Our task is to find, among 8 crystals of space group Fm-3m, a crystal whose density of states near the Fermi level is 0.22 states/eV per atom, within 0.01 states/eV per atom. Each candidate is calculated in turn with PW91, using GPAW. The crystal structures used here had been relaxed beforehand with PBEsol. The table below lists the mean atomic mass of each candidate, which is already known.

<table>
<tr><th>candidate</th><th>mean atomic mass (u)</th></tr>
<tr><td>Cs2CuF6</td><td>49.26</td></tr>
<tr><td>Ba2CuWO6</td><td>61.80</td></tr>
<tr><td>BaSrTa2O6</td><td>68.28</td></tr>
<tr><td>AlRuBi2O6</td><td>64.20</td></tr>
<tr><td>Ba2CoWO6</td><td>61.34</td></tr>
<tr><td>Ba2FeWO6</td><td>61.03</td></tr>
<tr><td>La2MnNiS6</td><td>58.38</td></tr>
<tr><td>Rb2HgMoF6</td><td>58.15</td></tr>
</table>

We let earlier results for crystals of space group Fm-3m guide the choice. In those, a higher mean atomic mass mostly came with a lower density of states near the Fermi level. Our first candidate, Cs2CuF6, has a density of states near the Fermi level of 0.59 states/eV per atom. This is too high, so we turn to a crystal with a higher mean atomic mass: Ba2FeWO6, whose mean atomic mass is 61.03 u. It gives 0.22 states/eV per atom. This is the crystal we were looking for, and the search ends here after two runs.